Suppose we need the formation energy of Ga3In4As7 (C2) to be -0.3109 eV/atom, within 0.0040 eV/atom. We find the share of Ga replaced by Al that achieves this by calculating with PBE in CP2K at one setting after another. Only a fixed set of settings is available for the runs, namely 0, 33.3, 66.7 and 100 %.

At 100 %, the starting point, the calculation yields -0.3438 eV/atom. We started at the edge of the range of settings. That result was too low, which left only the settings on one side as candidates. Of these, 33.3 % came next, with a result of -0.2997 eV/atom.

Since the target falls between what we got at 33.3 % and at 100 %, the next run is at 66.7 %, in between. The result is -0.3215 eV/atom. Neither 33.3 % nor 66.7 % gives a result within the tolerance, although the target of -0.3109 eV/atom lies between them and they are neighbours among the available settings. We therefore take 66.7 % as the closest, with -0.3215 eV/atom. If the result changed linearly between the two, the target would be reached at about 50 %.

The next table gathers the runs from this section in the sequence in which they were done.

| share replaced (%) | formation energy (eV/atom) |
|---|---|
| 100 | -0.3438 |
| 33.3 | -0.2997 |
| 66.7 | -0.3215 |